At which thickness of a hydrogen-capped film with (110) faces does SiC (zinc blende) reach a band gap of 2.41 eV, within 0.04 eV? We answer this with r2SCAN+D4 calculations in VASP 6.6.1. Geometries were relaxed with PBEsol before the runs reported here. Runs can only be done at 6.2, 9.3, 12.3 and 15.4 Å.

At 6.2 Å, the first result is 2.85 eV.

Since the opening run used a limiting setting and its value was too high, only one side is left to try. Running 9.3 Å next gives 2.41 eV. Since this falls within the tolerance, no further run is needed.